## Search over strain along [0001] under uniaxial stress for a chosen volume per atom of Mg5In (P-62m)

Which strain along [0001] under uniaxial stress brings the volume per atom of Mg5In (P-62m) to 22.15 Å³, give or take 0.01 Å³? The answer comes from LDA calculations in CP2K 2026.2. The data set covers -1.5, -0.75, 0, +0.75 and +1.5 % and no intermediate settings.

The first run, at +0.75 %, gives 22.30 Å³.

The value so far is too high. Since stretching a crystal usually gives it more volume, the next run uses 0 %, which gives 22.25 Å³.

By a linear estimate from the last two runs, the target lies at about -1.50 %. Running at -1.5 %, the nearest available setting, gives 22.15 Å³.

Since this lies within the tolerance of the target, no further runs are needed.